Goal: find the biaxial strain in the (001) plane at which the volume per atom of BaCaRuO4 (I4mm) reaches 13.416 Å³, within 0.030 Å³. Calculations with PBEsol in Quantum ESPRESSO. We can compute at -3, -2, -1 and 0 %, and at no setting in between.

The starting run, at 0 %, yields 13.577 Å³. As stretching a crystal usually gives it more volume, a value that is too high calls for a step toward -2 %. That run gives 13.210 Å³. Straight-line estimate: -0.9 %. Next run at -1 %, the nearest available, returns 13.395 Å³. Close enough to the target of 13.416 Å³. Search finished.